The question considered here is the biaxial strain in the (0001) plane at which Rh3Si2 (P-3m1) attains a strain normal to the plane of 1.21 %, with a tolerance of 0.30 %. Calculations with LAK, carried out in VASP, are used to answer it. Calculations are available only at -2, -1, +1 and +2 %.

A first calculation at -2 % yields 3.10 %. The value obtained so far is too high. Since a crystal that is stretched in a plane usually gets thinner across it, the next setting is -1 %, which gives 1.41 %. This is within the tolerance of the target, and the search ends here.